**Choosing the biaxial strain in the (010) plane that gives HfTiO4 (C2/m) a wanted minimum direct gap**

Using r2SCAN+D3(BJ)-ATM in the unnamed code, we look for the biaxial strain in the (010) plane that brings the minimum direct gap of HfTiO4 (C2/m) to 3.380 eV, within 0.006 eV. Now, runs can be done at 0, +1, +2 and +3 %, but not at any other setting.

First we try 0 %. That gives 3.425 eV. The first run lay at the limit of the available settings, and its value is too high. Of the settings left, +1 % is taken next. The result is 3.382 eV. That result is within the tolerance, and the search ends.